### Which of the crystals of space group P3m1 has the wanted volume per atom

The target is a volume per atom of 13.2 Å³, within 0.6 Å³. There are 11 crystals of space group P3m1 to choose from. Candidates are calculated one by one, using PBE in VASP. The table lists the mean atomic mass of each candidate. These values are already known.

<table>
<tr><th>candidate</th><th>mean atomic mass (u)</th></tr>
<tr><td>Si2Ge3</td><td>54.8</td></tr>
<tr><td>Ga3InN4</td><td>47.5</td></tr>
<tr><td>Ga2AsP</td><td>61.3</td></tr>
<tr><td>Si2C</td><td>22.7</td></tr>
<tr><td>P</td><td>31.0</td></tr>
<tr><td>Be2CdO3</td><td>29.7</td></tr>
<tr><td>Zn6O</td><td>58.3</td></tr>
<tr><td>Y2CdO4</td><td>50.6</td></tr>
<tr><td>InSbSeS2</td><td>75.9</td></tr>
<tr><td>Cd3SeS2</td><td>80.1</td></tr>
<tr><td>In4Sb3As</td><td>112.4</td></tr>
</table>

Among crystals of space group P3m1, a higher mean atomic mass mostly goes with a larger volume per atom. Earlier results show this. We use it to pick the next candidate.

Start with Cd3SeS2. The calculation gives 27.4 Å³. That is too high. So the next crystal should have a lower mean atomic mass. The choice is P, with a mean atomic mass of 31.0 u. It gives 17.1 Å³. Too high. The next candidate needs a lower mean atomic mass. That is Si2C, at 22.7 u. Its result is 12.9 Å³. This is the crystal we were looking for.